Search for a target shear modulus among crystals that contain scandium

For 10 crystals that contain scandium, the question is which one reaches a shear modulus of 80 GPa within 5 GPa. One candidate after another is calculated with PET-OMAD-S, using UPET.

The following table lists the mean nearest-neighbour distance of each candidate, known from earlier calculations.

| candidate | structure | mean nearest-neighbour distance (Å) |
|---|---|---|
| LaScO3 | P-6m2 | 2.20 |
| YScB4 | Pmmm | 2.07 |
| ScAlInN3 | C2/c | 2.13 |
| Sc2GeTe4 | Cccm | 2.89 |
| YScIn2N4 | Cm | 2.28 |
| La2Sc3N5 | Immm | 2.26 |
| Sc4S3N | Pm-3m | 2.50 |
| ScCuSn | half-Heusler | 2.66 |
| Sc6AlGa3N10 | Amm2 | 2.15 |
| ScVSiGe | Pmc2_1 | 2.51 |

Earlier results for crystals that contain scandium show that those with a larger mean nearest-neighbour distance mostly have a lower shear modulus, and this guides the choice.

For the first candidate, ScVSiGe, the shear modulus comes out as 74 GPa. Since the result falls short of the target, the next candidate is Sc4S3N, with a smaller mean nearest-neighbour distance of 2.50 Å. Its result is 77 GPa. This crystal is therefore the one sought, and the search ends.